We sought which of 15 films that contain cobalt has a net spin moment per atom of 0.59 μB, within 0.06 μB, calculating the net spin moment per atom one candidate at a time with LDA in GPAW. Structural relaxation preceded these calculations and was done with PBE.

From earlier calculations, the density of states near the Fermi level is available for all candidates. These values are listed below.

```
candidate        crystal structure                     film  DOS within 0.2 eV of the Fermi level (states/eV per atom)
MgCoCu(0001)                     –  13 Å, Mg at the surface                                                        0.9
Co3Ag2Rh(11-20)                  –   8 Å, Rh at the surface                                                        1.4
FeCoPd(0001)                     –  12 Å, Pd at the surface                                                        0.9
FeCo2Pt(110)                     –   8 Å, Pt at the surface                                                        1.2
CoCuAu(0001)                     –  13 Å, Au at the surface                                                        1.0
CoCu2(0001)                      –  13 Å, Cu at the surface                                                        1.0
FeCo2Si(110)               Heusler                    6.0 Å                                                        0.9
CoNi2Ge3(010)                    –  10 Å, Co at the surface                                                        0.6
HfGa2Co3(110)                    –  12 Å, Hf at the surface                                                        0.6
Mn3CoB4(001)                     –   8 Å, Co at the surface                                                        0.8
Fe3CoB2(110)                  Fmm2                    7.2 Å                                                        0.9
CoRh(111)                        –   8 Å, Rh at the surface                                                        1.6
FeCoN(100)                  Pmn2_1                    4.2 Å                                                        1.3
CaCo2As2(100)               I4/mmm                    8.0 Å                                                        0.7
CoPd(111)                        –   8 Å, Pd at the surface                                                        0.9
```

Among films that contain cobalt, a higher density of states near the Fermi level has mostly gone with a larger net spin moment per atom in earlier results, and the choice of candidates is guided by this. The search starts with CaCo2As2(100), which yields a net spin moment per atom of 0.00 μB. As the result is too low, CoCuAu(0001) was taken next because of its higher density of states near the Fermi level, 1.0 states/eV per atom, and it gives 0.55 μB. As this value agrees with 0.59 μB within the tolerance, this is the crystal sought, and the search ends here.